The target is a mean nearest-neighbour distance of 2.520 Å for HfS2 (CdI2 type), with a tolerance of 0.001 Å. The biaxial strain in the (0001) plane is varied between runs, each calculated with PBE+D3(BJ) in GPAW. At settings other than -3, -2, -1 and 0 %, no runs could be done.

The search begins at 0 %, where the result is 2.541 Å. The current result is too high, and stretching a crystal usually moves its atoms apart. This fixes the side on which the next setting is chosen. At -1 % the calculation gives 2.534 Å. Drawing a straight line through the two most recent results gives an estimate of about -3.0 %. At the nearest available setting, -3 %, the value is 2.519 Å. The deviation from the target is now within the tolerance, and the search is concluded.